At which biaxial strain in the (0001) plane does the volume per atom of Li7NbO6 (R3) come to 8.95 Å³, within 0.02 Å³? We answered this with PBEsol calculations in the unnamed code. Only -2, -1, 0, +1 and +2 % are available as settings for the runs.

At −2 %, the result is 8.90 Å³.

The current result is too low. Because stretching a crystal usually gives it more volume, the search moved to −1 %, which gave 9.02 Å³.

Neither −2 % nor −1 % gives a result within the tolerance, although the two settings are neighbours and the target of 8.95 Å³ lies between their results. The best result is 8.90 Å³, for −2 %. A straight line through both results reaches the target at roughly −1.6 %.